The aim is the pressure that brings the density of In2TeS (Fmmm) to 6.55 g/cm³ within 0.04 g/cm³. The calculations use PBEsol in VASP 6.6.1. Calculations are available only at 0, 1, 2 and 4 GPa.

The first run, at 2 GPa, gives 6.23 g/cm³.

It is known that pressure raises the density. As the result was too low, the search moved to 4 GPa and obtained 6.55 g/cm³.

The result meets the target of 6.55 g/cm³ within the tolerance, ending the search after two runs.